The task is to pick, from 12 crystals of space group Pm, a crystal with a volume per atom of 28.2 Å³ within 0.6 Å³. We calculate the volume per atom with r2SCAN in VASP, one candidate at a time.

Below we list the mean atomic mass of all candidates, which is already known.

| candidate | mean atomic mass (u) |
|---|---|
| FeCo2NiB4 | 34.46 |
| Sc3AlGa4As8 | 65.01 |
| TaNbMo2As8 | 88.76 |
| SiGe2SnO8 | 35.00 |
| Al6As4PN | 42.21 |
| Pt4SiPb3 | 178.75 |
| Al3InAsN3 | 39.09 |
| GaIn7As8 | 92.05 |
| Ge5Sn2C5 | 55.05 |
| CoNi6PtSi8 | 51.93 |
| ZrHf2GeO8 | 54.07 |
| TaNb3P3N | 70.82 |

Earlier results help here. Among crystals of space group Pm, those whose mean atomic mass is higher mostly have a volume per atom that is larger, and this guides the choice. Starting with FeCo2NiB4, we obtain 7.7 Å³. The value lies below the target, so the next candidate should have a higher mean atomic mass. We choose GaIn7As8 (92.05 u) and obtain 27.8 Å³. This is the crystal that was sought, so the search ends here.